**Crystals of space group P-3m1 that contain oxygen: selection by density**

Calculations with PBE in the unnamed code are made for one candidate at a time to find which of 10 crystals of space group P-3m1 that contain oxygen has a density of 4.75 g/cm³ to within 0.20 g/cm³.

Candidates and their known mean atomic masses:

| candidate | mean atomic mass (u) |
|---|---|
| Gd3O5 | 69.0 |
| CdPbO2 | 87.9 |
| ScTi2O2 | 34.5 |
| TiO2 | 26.6 |
| K2Nb2O | 56.0 |
| P3O2 | 25.0 |
| Sb3O2 | 79.5 |
| Cu3O2 | 44.5 |
| KHf3O2 | 101.1 |
| Cd5HgO6 | 71.6 |

In earlier results for crystals of space group P-3m1 that contain oxygen, mean atomic masses and densities mostly moved in the same direction: a higher mean atomic mass, a higher density. This trend guides the selection here.

Starting with TiO2, the calculated density is 3.26 g/cm³.

This is too low, so a crystal with a higher mean atomic mass is next: Cu3O2, with 44.5 u. It gives 7.20 g/cm³.

By a linear estimate the target corresponds to a mean atomic mass of about 33.4 u. The nearest remaining candidate, ScTi2O2 (34.5 u), gives 4.79 g/cm³.

The value agrees with 4.75 g/cm³ within tolerance, which identifies this crystal as the one being searched for.